### Searching crystals of space group P3m1 for a given minimum direct gap

The search covers 14 crystals of space group P3m1, looking for a minimum direct gap of 1.849 eV give or take 0.070 eV. Each candidate is calculated in turn, with HSE06@PBE in GPAW 26.7.0. Geometries come from an earlier relaxation with PBE. The table lists the mean atomic mass of each candidate, which is already known.

| candidate | mean atomic mass (u) |
|---|---|
| Mg3Zn2CdSe6 | 65.8 |
| Mg3Zn2CdO6 | 34.3 |
| AlBP2 | 24.9 |
| ZnPbSe2 | 107.6 |
| Al7GaN8 | 23.2 |
| Al6AsP5 | 32.6 |
| Mg3Zn2CdS6 | 42.4 |
| Zn3PbTe4 | 114.2 |
| HfSnC2 | 80.3 |
| MgCd2Se3 | 81.0 |
| Mg3Cd3Se2S4 | 58.0 |
| Mg8TeSe3S4 | 42.9 |
| Mg2PBr | 39.9 |
| YAl3B2N6 | 23.0 |

In earlier results for crystals of space group P3m1, the minimum direct gap was mostly smaller where the mean atomic mass was higher. This rule, limited to crystals of space group P3m1, informs the selection.

For Al7GaN8, the first candidate, the minimum direct gap is 4.696 eV. Since the value is too high, Zn3PbTe4 is chosen for its higher mean atomic mass of 114.2 u. Its result is 1.870 eV. This is the crystal in question, and the search ends.